### A search over biaxial strain in the (001) plane for a chosen density of Cu2ZnSnS4 (I-4)

This search concerned the biaxial strain in the (001) plane needed for Cu2ZnSnS4 (I-4) to reach a density of 4.556 g/cm³, within 0.009 g/cm³. The density was calculated with HISS, using the unnamed plane-wave code. Only the settings 0, +1.2, +2.4 and +3.6 % were available for the runs.

The search began at 0 %, which gave 4.572 g/cm³. The result up to this point had been too high. As stretching a crystal usually lowers its density, +2.4 % lay on the side that should correct this, and it gave 4.489 g/cm³.

Since the target fell between the values at 0 % and +2.4 %, +1.2 % was chosen next. It gave 4.529 g/cm³. Although the target of 4.556 g/cm³ fell between the results for the neighbouring settings 0 % and +1.2 %, both missed it by more than the tolerance. The best of them was 0 %, which gave 4.572 g/cm³. A linear estimate put the target at about +0.4 %.

Each run described above appears in the table below, ordered by when it was made.

```
strain (%)  density (g/cm³)
0                     4.572
2.4                   4.489
1.2                   4.529
```